Here the question is at what biaxial strain in the (0001) plane the mean nearest-neighbour distance of AlSb (wurtzite) comes to 2.639 Å within 0.003 Å, and it is answered by PET-OMAD-S calculations run in UPET. Runs are restricted to -4.5, -3, -1.5 and 0 %.

Starting at 0 %, the calculation yields 2.662 Å. Because stretching a crystal usually moves its atoms apart, a result that is too high points to -3 % as the next setting. That run gives 2.617 Å. Joining the last two runs by a straight line gives an estimate of about -1.5 %, and the closest setting that can be used, -1.5 %, gives 2.639 Å. The result meets the target of 2.639 Å within the tolerance, which ends the search.